Using rev-vdW-DF2 in Quantum ESPRESSO, candidates from 13 sheets that contain nitrogen are calculated in turn to find an ionisation energy of 5.31 eV, within 0.07 eV.

Band gap of each candidate, from earlier calculations:

| candidate | form | band gap (eV) |
|---|---|---|
| Ge2NCl | 2 layers | 0.96 |
| MoSiH4N2 | 2 layers | 1.73 |
| SnH4N2F2 | single layer | 3.46 |
| FeTe2C2N2 | single layer | 0.97 |
| InB2N3 | single layer | 3.01 |
| ZrNCl | single layer | 1.91 |
| Ge2BrN | 2 layers | 1.00 |
| BN | turned 180°, B over B | 4.13 |
| B3P2N | 2 layers | 0.36 |
| AlPN2 | 2 layers | 1.51 |
| AsN | 3 layers | 1.45 |
| Ge2IN | single layer | 0.88 |
| LiH2NO3 | single layer | 2.54 |

Among sheets that contain nitrogen, a larger band gap has mostly gone with a higher ionisation energy in earlier results, so that guides which candidate to try.

The first candidate is Ge2NCl. Its ionisation energy comes out as 5.77 eV.

That is too high, so the next candidate should have a smaller band gap: B3P2N, with 0.36 eV, which gives 4.65 eV.

Following a straight line through the last two results, a band gap of about 0.71 eV should fit. Ge2IN, with 0.88 eV, is the nearest remaining and gives 5.31 eV.

That matches the target of 5.31 eV within the tolerance. Search done after three runs.